Search among crystals that contain sodium for a given band gap

The task is to find, among 10 crystals that contain sodium, one with a band gap of 2.44 eV within 0.10 eV. Candidates are calculated one by one with PBEsol in FLEUR. Structural relaxation preceded these calculations and used r2SCAN. The mean atomic mass of the candidates, known in advance, is listed below.

| candidate | structure | mean atomic mass (u) |
|---|---|---|
| NaSc2AgSe4 | P4/mmm | 67.1 |
| Na2LiScCl6 | Fm-3m | 31.1 |
| Na2TaNbO6 | Fm-3m | 41.6 |
| Na3Sb | P6_3/mmc | 47.7 |
| NaIrS2 | P-3m1 | 69.8 |
| Na2TeBr6 | Fm-3m | 72.6 |
| NaWO3 | cubic perovskite | 51.0 |
| NaLaSn2O6 | Fm-3m | 49.5 |
| K2NaAlF6 | Fm-3m | 24.2 |
| BaNaHfNbO6 | F-43m | 52.8 |

Earlier results for crystals that contain sodium show that those with a higher mean atomic mass mostly have a smaller band gap. This guides the choice among the candidates.

For the first candidate, NaIrS2, the band gap comes out as 0.99 eV.

The value is too low. With a lower mean atomic mass of 52.8 u, BaNaHfNbO6 is next and gives 2.44 eV.

The result lies within the tolerance, so this crystal is the one sought. The search took two runs.